## Selecting among crystals that contain tin by band gap

The aim is to find, among 13 crystals that contain tin, a crystal whose band gap comes to 3.259 eV within 0.090 eV. The band gap of one candidate at a time is calculated with WC in GPAW 26.7.0. The geometries come from an earlier relaxation with PBEsol and were kept as they were for the present calculations.

The known mean atomic masses of the candidates are given in the table that follows.

| candidate | mean atomic mass (u) |
|---|---|
| HfTiSn2O8 (C2/m) | 49.3 |
| Sn4Te3S (Pm) | 111.2 |
| Si5SnC6 (Cm) | 27.6 |
| WSnO5 (I4mm) | 54.6 |
| WSnO5 (Pmc2_1) | 54.6 |
| WSnO5 (Pm) | 54.6 |
| SiSnS3 (R3c) | 48.6 |
| SiSn (Ama2) | 73.4 |
| RuSnPb2O6 (C2/m) | 73.0 |
| TiV3Co8Sn4 (Pm-3m) | 71.7 |
| CdSnS2 (R-3m) | 73.8 |
| Fe6Si3GeSn2 (P-6m2) | 60.8 |
| Si3SnO8 (R3m) | 27.6 |

For crystals that contain tin, earlier results show that the mean atomic mass and the band gap mostly move in opposite directions, with a higher mean atomic mass usually meaning a smaller band gap. This pattern guided which candidates were tried. A first calculation, for Fe6Si3GeSn2, returns 0.000 eV. The result is too low. A crystal with a lower mean atomic mass is chosen next, namely Si3SnO8, with 27.6 u, and the calculation gives 3.251 eV. With this the search ended, since this crystal meets the target of 3.259 eV, after two runs in total.